The aim is to find the biaxial strain in the (110) plane at which SrAl4 (I4/mmm) has a mean nearest-neighbour distance of 2.7496 Å, within 0.0040 Å. The runs use PBEsol in VASP. Runs can be made at -1.5, 0, +1.5 and +3 % only.

A first calculation at 0 % yields 2.7804 Å. The result so far was too high. Since stretching a crystal usually moves its atoms apart, the next run used -1.5 %. It gave 2.7492 Å. The result lies within the tolerance. No further runs were needed. Between the runs, an interpolation puts exactly 2.7496 Å at about -1.48 %.